### Searching bismuth-doped crystals for a crystal with a given substitution energy

Our aim is a crystal with a substitution energy of 4.310 eV, within 0.300 eV, among 14 bismuth-doped crystals. We calculate candidates one after the other with PET-OMat-S in UPET 0.3.1.

Earlier calculations give the distance to the site's neighbours for each candidate, as the table lists.

```
candidate   crystal structure                      defect  mean distance to neighbours (Å)
Nb2C                CdI2 type  Bi-doped, cell of 27 atoms                             2.56
SrCaTi2O6               I-42m  Bi-doped, cell of 40 atoms                             2.56
CdCu2SiTe4              I-42m  Bi-doped, cell of 32 atoms                             2.72
Pb5Se3S2                 C2/m  Bi-doped, cell of 30 atoms                             2.95
Mg2InAgS4               I-42m  Bi-doped, cell of 40 atoms                             2.73
Sr2ZrTiO6                I4/m  Bi-doped, cell of 40 atoms                             2.21
HfTi3O8                  Immm  Bi-doped, cell of 36 atoms                             2.23
MgAlGaO4                 Imma  Bi-doped, cell of 28 atoms                             2.24
ScTaGe2Te2               P4mm  Bi-doped, cell of 24 atoms                             2.93
SiGe2Sn3N8                 Pm  Bi-doped, cell of 42 atoms                             2.22
MgMn2Te3                P-3m1  Bi-doped, cell of 36 atoms                             3.20
Si2GeC                   P3m1  Bi-doped, cell of 36 atoms                             2.59
Si3N4                    P31c  Bi-doped, cell of 28 atoms                             2.14
HfO2                   P2_1/c  Bi-doped, cell of 24 atoms                             2.29
```

The choice follows a trend from earlier results for bismuth-doped crystals: where the distance to the site's neighbours is larger, the substitution energy is mostly lower.

For Bi-doped Si3N4, the first candidate, we get 7.853 eV. We are above the target and move to a larger distance to the site's neighbours: Bi-doped Nb2C, at 2.56 Å, yields 4.258 eV. The result identifies this crystal as the one sought, which completes the search.